Finding the biaxial strain in the (001) plane that gives Zn2SiGeN4 (P2_1) a chosen minimum direct gap

We want to know at which biaxial strain in the (001) plane the minimum direct gap of Zn2SiGeN4 (P2_1) reaches 4.42 eV, within 0.01 eV. We answer this with HSE06@PBE calculations in GPAW. All calculations start from structures previously relaxed with LDA. Runs are available at -0.5, 0, +0.5 and +1 % and at no other settings.

The search opens with a run at +1 %, which gives 4.20 eV. With the starting setting at the edge of what is available and its result below the target, the search can only proceed in one direction. It moves to +0.5 %, where the calculation returns 4.29 eV. Drawing a straight line through the last two points puts the target near -0.22 %. We run the closest available setting, 0 %, and obtain 4.36 eV. From the last two results, a linear estimate places the target at roughly -0.43 %. The run at -0.5 %, the nearest available setting, yields 4.42 eV. The result is close enough to the target of 4.42 eV, and no further runs are needed.

The following table gathers the runs described above, kept in the order in which they were done.

```
strain (%)  minimum direct gap (eV)
1                              4.20
0.5                            4.29
0                              4.36
-0.5                           4.42
```